Which of 13 crystals of space group Imm2 that contain arsenic has a minimum optical phonon frequency of 42.18 cm⁻¹, within 2.00 cm⁻¹? We compute the minimum optical phonon frequency one candidate at a time with SevenNet-0 in SevenNet.

Earlier calculations give the mean nearest-neighbour distance of each candidate:

| candidate | mean nearest-neighbour distance (Å) |
|---|---|
| In3SbAsP | 2.67 |
| GaIn2SbAs2 | 2.60 |
| Ga3SbAsP | 2.47 |
| In5AsP4 | 2.58 |
| GaIn2As2P | 2.50 |
| In3AsPN | 2.41 |
| Al2Ga3Sb4As | 2.64 |
| AlGa3InAs5 | 2.51 |
| In5Sb2As3 | 2.72 |
| AlIn2Sb2As | 2.70 |
| GaIn4As4P | 2.60 |
| Al3AsP2 | 2.39 |
| Al3SbAsP | 2.47 |

For crystals of space group Imm2 that contain arsenic, earlier results mostly pair a larger mean nearest-neighbour distance with a lower minimum optical phonon frequency, and this guides the search.

First up is Ga3SbAsP: 61.57 cm⁻¹.

Too high. Next is In5AsP4, with the larger mean nearest-neighbour distance of 2.58 Å, giving 54.89 cm⁻¹.

Above the target, hence In3SbAsP next, whose mean nearest-neighbour distance of 2.67 Å is larger. Result: 43.25 cm⁻¹.

The result is within tolerance, so this is the crystal sought, and the search ends after three runs.